The following runs, performed with SevenNet-l3i5 in SevenNet, seek the biaxial strain in the (100) plane that brings the strain normal to the plane of HfTiMo2Si8 (Pm) to -2.418 %, with a tolerance of 0.200 %. Calculations are available only at the following settings: -1.6, -0.8, +0.8 and +1.6 %.

The search begins at +0.8 %, where the result is -1.265 %. So far the result is too high. It is known that a crystal that is stretched in a plane usually gets thinner across it. The search therefore moves to +1.6 %, which yields -2.386 %. With this result inside the tolerance, the search is complete after two runs.